This search asks which strain along [001] under uniaxial stress gives CsPbF3 (cubic perovskite) a uniaxial stress of 0.658 GPa, to within 0.100 GPa. Each step is a PBEsol calculation in GPAW 26.7.0. We can compute the crystal only at -1.5, -0.75, +0.75 and +1.5 %.

The search opens at +1.5 % with a result of 1.194 GPa. The value so far is too high. Since more stretching needs more tensile stress, the next run moves to +0.75 %, which gives 0.625 GPa. The value falls inside the tolerance around the target, which ends the search after two runs.